**Selection of germanium-doped crystals by substitution energy**

For 10 germanium-doped crystals, the substitution energy is calculated successively with PBE+D3(BJ) in VASP until one is found with a value of 5.8 eV, within 0.1 eV.

The table below lists the distance to the site's neighbours of every candidate, taken from earlier calculations.

| candidate | crystal structure | defect | mean distance to neighbours (Å) |
|---|---|---|---|
| Al3InO6 | R3 | Ge-doped, cell of 40 atoms | 1.952 |
| Sb4Te3Se3 | P-1 | Ge-doped, cell of 30 atoms | 2.919 |
| Al4Te2SeS | P3m1 | Ge-doped, cell of 32 atoms | 2.542 |
| SnSe2 | CdI2 type | Ge-doped, cell of 27 atoms | 2.617 |
| InSe | P6_3/mmc | Ge-doped, cell of 32 atoms | 2.619 |
| GaTe | P6_3/mmc | Ge-doped, cell of 32 atoms | 2.691 |
| LiInI2Br2 | P2/m | Ge-doped, cell of 24 atoms | 2.801 |
| BiSbS2I2 | Pmc2_1 | Ge-doped, cell of 24 atoms | 2.416 |
| Al3Tl3TeSe5 | Cm | Ge-doped, cell of 36 atoms | 2.710 |
| Al2SeS | R3m | Ge-doped, cell of 28 atoms | 2.464 |

Among germanium-doped crystals, previous calculations indicate that a larger distance to the site's neighbours generally accompanies a lower substitution energy. The search is directed accordingly.

For Ge-doped Al4Te2SeS, the first candidate, the substitution energy is found to be 1.5 eV. The value lies below the target. The next candidate is therefore Ge-doped Al3InO6, with a smaller distance to the site's neighbours of 1.952 Å, and its calculation yields 5.8 eV. Accordingly, this is the crystal sought, and no further candidates need to be examined.